Goal: among 10 crystals that contain germanium, find one with an effective electron mass of 1.2 mₑ (tolerance 0.1 mₑ). Each candidate is calculated separately in GPAW 26.7.0 at the MS2 level. Structures used here were first relaxed at the rev-vdW-DF2 level.

From previous calculations, the band gap of each candidate is listed below.

| candidate | band gap (eV) |
|---|---|
| MgSi2GeO6 (R3) | 3.245 |
| Ge5Sn3TeSe7 (Pm) | 0.606 |
| ScGe2SbS5 (P3m1) | 0.810 |
| GeSnO2 (Cmc2_1) | 1.490 |
| Ge4TeSe2S (Pm) | 0.605 |
| GeSnS2 (Pmc2_1) | 0.933 |
| GeSnSeS (Pm) | 0.628 |
| MgGeSn2O4 (Cm) | 1.006 |
| Ge5O6 (P2_1/c) | 2.262 |
| GeSnTeSe (Pm) | 0.311 |

Guide for the choice: in earlier results for crystals that contain germanium, band gap and effective electron mass mostly rise together. Beginning with GeSnS2 gives 0.3 mₑ. To bring the value up, MgSi2GeO6 is chosen (band gap 3.245 eV, larger). Result: 1.2 mₑ. This crystal fits the target, and the search ends after two runs.